### Screening crystals that contain magnesium by longitudinal speed of sound

Among 9 crystals that contain magnesium, we look for one with a longitudinal speed of sound of 4.1 km/s ± 0.1 km/s. Candidates are calculated one by one with PET-MAD-S 1.6 in UPET. The mean atomic mass of each candidate is already known:

```
candidate            mean atomic mass (u)
Mg2ZnHgTe3S (Pmm2)                  91.18
Mg3Zn6Cd3Se4S8 (Cm)                 57.28
Mg2Cd4Se3S3 (P3m1)                  69.28
KMg2GaS4 (I-42m)                    35.71
MgPbSeS (R3m)                       85.63
Mg10Al3Tl (Cm)                      37.74
MgBe7C4 (P-43m)                     11.29
MgSnO3 (R-3)                        38.20
KMg2Ga (F-43m)                      39.36
```

Guide: among crystals that contain magnesium, earlier results link a higher mean atomic mass with a lower longitudinal speed of sound in most cases. The search starts with Mg3Zn6Cd3Se4S8, which gives 4.7 km/s. Too high, so next a crystal with a higher mean atomic mass: Mg2Cd4Se3S3, at 69.28 u. It gives 4.2 km/s. This is the crystal sought, and the search stops here after two runs.